### Locating the strain along [110] under uniaxial stress at which GaInSb2 (P4/mmm) reaches a set density

For GaInSb2 (P4/mmm), we look for the strain along [110] under uniaxial stress at which the density equals 6.809 g/cm³ to within 0.006 g/cm³. Each run uses r2SCAN in VASP. Runs are possible only at 0, +1, +2 and +3 %, so the answer is limited to these settings.

Starting from +3 %, the calculation returns 6.687 g/cm³. The value so far is too low. Since stretching a crystal usually lowers its density, the next run moves to +2 %. It gives 6.725 g/cm³. The straight line through the last two results meets the target at roughly −0.2 %. Running at the nearest setting, 0 %, gives 6.807 g/cm³. That meets the target of 6.809 g/cm³ within the tolerance. The search ends after three runs.